### A search through crystals of 5 elements for a wanted Debye temperature

To find the crystal among 12 crystals of 5 elements whose Debye temperature is 426.71 K, within 10.00 K, the candidates were calculated one by one with UPET at the PET-OMat-S level.

The following table summarises the mean nearest-neighbour distance of each candidate as known from earlier calculations.

| candidate | structure | mean nearest-neighbour distance (Å) |
|---|---|---|
| MgZnCd2Te3Se | Pm | 2.68 |
| ZnAgAuGeTe4 | P2 | 2.70 |
| ScZnAlSnN4 | Pm | 2.00 |
| Cd2Ge2Bi2AsP | C2 | 2.57 |
| CuAgHgGeSe4 | Aem2 | 2.47 |
| Ti3AlCoNiRh2 | Amm2 | 2.60 |
| K4Na2Al2As3P | Cm | 2.85 |
| Al3GaB2As5P | Cm | 2.24 |
| Zr2Hf4TiIrSi8 | Pm | 2.56 |
| In12BiSb2As3P6 | P1 | 2.63 |
| Zn4Be2TeSe3S2 | Cm | 2.31 |
| HfTiV2C2N2 | P4/mmm | 2.08 |

Among crystals of 5 elements, previous results suggest that when the mean nearest-neighbour distance is larger, the Debye temperature is mostly lower, so this relation was used to select candidates. Starting with Zr2Hf4TiIrSi8, the Debye temperature comes out as 391.63 K. This is too low, so the next candidate should have a smaller mean nearest-neighbour distance: CuAgHgGeSe4, with a mean nearest-neighbour distance of 2.47 Å, which gives 182.32 K. Against the rule of thumb, CuAgHgGeSe4 moved the result further from the target, which shows that the mean nearest-neighbour distance alone does not decide the outcome, and the search goes on. Since the result is too low, I chose a crystal with a smaller mean nearest-neighbour distance next, namely HfTiV2C2N2 (2.08 Å), and it gives 728.60 K. Drawing a straight line through the last two results, the target would be reached at a mean nearest-neighbour distance of about 2.30 Å, so the nearest remaining candidate, Zn4Be2TeSe3S2 (2.31 Å), was calculated next and gives 316.10 K. The last two results give a straight line that reaches the target at a mean nearest-neighbour distance of roughly 2.25 Å, and Al3GaB2As5P, whose mean nearest-neighbour distance of 2.24 Å is nearest among those left, gives 429.01 K. That is within the tolerance, which identifies this crystal as the one being searched for.